Protocol: selecting one of the crystals that contain mercury by its minimum direct gap

Which of 10 crystals that contain mercury has a minimum direct gap of 0.23 eV, within 0.04 eV? I calculate the minimum direct gap candidate by candidate with PBE in Quantum ESPRESSO. The table below lists the volume per atom of each candidate, taken from earlier calculations.

\begin{tabular}{lrr}
\hline
candidate & structure & volume per atom (Å³) \\
\hline
Cd5HgSe4S2 & P3m1 & 28.7 \\
HgPb2B2O6 & R-3m & 13.9 \\
Cd2HgSeS2 & P3m1 & 27.5 \\
CaLa4HgSe8 & I-4 & 26.9 \\
Zn4HgS5 & R3m & 21.4 \\
MgZn2Hg3S6 & P3m1 & 23.9 \\
MgHgSe2 & R3m & 28.8 \\
Mg3HgS4 & P3m1 & 24.0 \\
ZnHgS2 & P3m1 & 23.4 \\
La4MgHgSe8 & I-4 & 26.7 \\
\hline
\end{tabular}

I guide the choice by a trend seen in earlier results for crystals that contain mercury: those with a larger volume per atom mostly have a smaller minimum direct gap.

Run 1: MgZn2Hg3S6, with a minimum direct gap of 0.32 eV.

With the result above the target, I go to a larger volume per atom and calculate Mg3HgS4 (24.0 Å³). It gives 1.23 eV.

The result for Mg3HgS4 moved away from the target, against the rule of thumb. The volume per atom is clearly not all that counts. I continue the search. Since the result exceeds the target, I choose MgHgSe2, with a larger volume per atom of 28.8 Å³. It yields 0.19 eV.

The result is close enough to 0.23 eV, so this crystal is my answer.